The task here is to find the share of Y replaced by Lu at which the band gap of Y2O3 (R-3c) comes to 3.952 eV, within 0.020 eV. We answer it by calculation with PBEsol in the unnamed plane-wave code. We are restricted to the settings 0, 25, 75 and 100 %, since these are the only ones for which calculations can be run.

The search starts at 0 %, where the calculation gives 4.416 eV. The first run used a setting at one end of the available range, and its value came out too high. Only the settings on one side of it therefore remain, and the next is 75 %, which gives 4.092 eV. We moved the right way, though not far enough, and so continue to 100 %, which yields 3.958 eV. That is within the tolerance, and the search stops here.